Tuning the band gap of As (single layer) by strain along the line at right angles to a shortest lattice vector under uniaxial stress

To find the strain along the line at right angles to a shortest lattice vector under uniaxial stress giving As (single layer) a band gap of 0.638 eV (tolerance 0.010 eV), a series of revTPSS calculations was run in VASP. Calculations are available only at the following settings: 0, +1, +2 and +3 %.

Run 1 at 0 % gives 0.603 eV. Run 1 was made at an extreme setting. Its result falls short of the target, which leaves the settings on one side as the only candidates. +1 % follows and yields 0.674 eV. No setting satisfies the tolerance. The neighbouring settings 0 % and +1 % bracket the target of 0.638 eV, and of these 0 % comes closest, with 0.603 eV. Interpolating linearly between them places 0.638 eV at about +0.5 %.